Which of 11 crystals that contain magnesium has a Debye temperature of 315 K, within 10 K? To answer this, the Debye temperature is calculated with SevenNet-0 in SevenNet 0.13.0 for one candidate after another.

From earlier calculations, the mean nearest-neighbour distance is already known for each candidate. The values are as follows.

```
candidate,mean nearest-neighbour distance (Å)
MgZnGe2O6 (R3),1.92
MgSiAs2 (I-42d),2.45
Li2MgAg (Pmmm),2.80
MgGeAsP (I2_12_12_1),2.44
MgZn3Cd2O6 (R3),2.03
Mg2Ge2AsP3 (C2),2.42
Mg2Ti3GaO8 (R-3m),2.00
CaMg2CdO4 (Cm),2.05
CaMg3Te8 (R-3),2.85
Mg2In2CdSiO8 (Cm),1.95
Mg3Cd5O8 (Pm),2.09
```

In earlier results for crystals that contain magnesium, the mean nearest-neighbour distance and the Debye temperature mostly move in opposite directions, so that a larger mean nearest-neighbour distance tends to mean a lower Debye temperature. The candidates are picked with this in mind. We start with Mg2Ti3GaO8, which gives 535 K. The result is above the target. We therefore move to a crystal with a larger mean nearest-neighbour distance, namely Li2MgAg (2.80 Å), which gives 221 K. A linear estimate from the last two results places the target near a mean nearest-neighbour distance of 2.56 Å. The closest remaining candidate is MgSiAs2 (2.45 Å), which gives 276 K. A linear estimate puts the target at a mean nearest-neighbour distance of about 2.20 Å. Of the remaining crystals, Mg3Cd5O8 comes closest with 2.09 Å, and its calculation gives 304 K. This is too low, so the next candidate has a smaller mean nearest-neighbour distance: CaMg2CdO4, whose mean nearest-neighbour distance is 2.05 Å. It gives 365 K. The search stops here. Based on the results collected and the rule used for the search, the crystal we are looking for should have a mean nearest-neighbour distance between 2.05 Å and 2.09 Å, but no candidate that has not yet been tried lies in that interval. The nearest value found was 304 K, for Mg3Cd5O8.